We determine the biaxial strain in the (0001) plane at which the minimum direct gap of AlGa4P5 (R3m) reaches 1.74 eV, within 0.03 eV, using PBEsol calculations in ABINIT. Calculations are available only at 0, +0.8, +1.6 and +2.4 %.

A first run at +2.4 % returns 1.17 eV. At the extreme setting the first result was too low, which leaves settings on one side only. The next run, at +1.6 %, gave 1.35 eV.

The linear estimate from the last two runs places the target near -0.13 %. We run at 0 %, the closest available setting, and obtain 1.74 eV. With this, the search for 1.74 eV is complete after three runs.